**The pressure at which In2SbP (P3m1) reaches a target density**

To find the pressure for which the density of In2SbP (P3m1) is 5.699 g/cm³ (within 0.020 g/cm³), I ran a series of LDA calculations in Quantum ESPRESSO. Only 0, 1, 2, 3 and 4 GPa can be used as settings.

Starting at 1 GPa, I obtain 5.596 g/cm³.
At this point the result was too low. It is known that pressure raises the density, so the next run used 3 GPa and gave 5.772 g/cm³.
A linear estimate from the last two points gives about 2.2 GPa, so I chose the nearest available setting, 2 GPa. This yields 5.686 g/cm³.
This is within the tolerance of the target, so I stopped the search here.